## Which biaxial strain in the (001) plane gives NiPt3Si2Ge2 (Pm) the required density

PBEsol calculations in Quantum ESPRESSO locate the biaxial strain in the (001) plane that gives NiPt3Si2Ge2 (Pm) a density of 12.4 g/cm³, within 0.1 g/cm³. The setup permits calculations at -4.5, -3, -1.5 and 0 % and at no other settings.

At -1.5 %, the first run yields 12.1 g/cm³. The current result is too low, and stretching a crystal usually lowers its density. The search therefore tries -3 % next and obtains 12.2 g/cm³.

The step helps but does not reach the target. The next run, at -4.5 %, gives 12.4 g/cm³. The result lies within the tolerance, which ends the search after three runs.